The question is which biaxial strain in the (0001) plane brings the band gap of AlIn5As2P4 (P3m1) to 0.32 eV, within 0.01 eV. Runs with PBEsol in Quantum ESPRESSO are used to find it. Each calculation must use one of the settings -3, -2, -1 and 0 %. Settings outside this list are not available.

At 0 %, the result is 0.42 eV. The first run was made at an extreme setting. Its result was too high. This left only the settings on one side as candidates. The next choice was -1 %, which gave 0.41 eV. The direction was correct, but the step was too short. At -3 %, the result is 0.32 eV. The result meets the target of 0.32 eV within the tolerance. No further run is needed, and the search ends after three runs.